### A wanted elastic constant C44 among crystals of two elements

Among 8 crystals of two elements, which one comes to an elastic constant C44 of 29.5 GPa, within 3.0 GPa? To find out, RPBE calculations are run in GPAW 26.7.0, one crystal at a time. The table below collects the mean nearest-neighbour distance for every candidate, as found in earlier calculations.

| candidate | mean nearest-neighbour distance (Å) |
|---|---|
| InAs (rock salt) | 2.8975 |
| HfPt (CsCl type) | 2.9056 |
| Si3As4 (P-43m) | 2.4443 |
| Ge3As4 (P-43m) | 2.5284 |
| ScRu (CsCl type) | 2.8031 |
| GeO2 (rutile) | 1.9110 |
| TaC (zinc blende) | 2.1031 |
| LaBi (rock salt) | 3.3630 |

Earlier results for crystals of two elements show that those with a larger mean nearest-neighbour distance mostly have a lower elastic constant C44. This guides the choice of the next candidate.

1. First calculated: LaBi, giving 16.1 GPa.
2. The value falls short, so the next choice is InAs, with a smaller mean nearest-neighbour distance of 2.8975 Å. It comes out at 16.3 GPa.
3. That is below the target, so the next candidate has a smaller mean nearest-neighbour distance: Ge3As4, at 2.5284 Å. It gives 31.4 GPa.

This crystal is the one that was looked for, so the search stops here.